Objective: find the strain along [010] under uniaxial stress at which the minimum direct gap of Si2N2O (Cmc2_1) reaches 7.170 eV, within 0.005 eV. Method: PBE0@PBE calculations in GPAW. Before these calculations, all structures had been relaxed with PBE. The set of permitted settings is -2.4, -1.2, 0, +1.2 and +2.4 %. Runs outside this set are not possible.

At 0 %, the first result is 7.150 eV. Since the result falls short of the target and a single point gives no direction, a probe at +2.4 % follows. It returns 7.093 eV. From a straight line through the two latest results, the target falls at roughly -0.8 %. The closest available setting is -1.2 %. It yields 7.170 eV. The result meets the target of 7.170 eV within tolerance. The search ends after three runs.